Which pressure gives AlB3N4 (Amm2) the wanted density

At which pressure does the density of AlB3N4 (Amm2) come to 2.424 g/cm³, within 0.006 g/cm³? This was answered with rVV10 calculations in the unnamed code. Runs were possible only at 0, 0.5, 1, 1.5 and 2 GPa.

Run 1 was made at 0 GPa and gave 2.328 g/cm³. The value so far was too low. Since pressure raises the density, the next run used 0.5 GPa, which gave 2.363 g/cm³. A linear estimate from the last two runs put the target near 1.37 GPa. The run at 1.5 GPa, the closest setting available, gave 2.423 g/cm³. This was within the tolerance, and the search for 2.424 g/cm³ ended after three runs.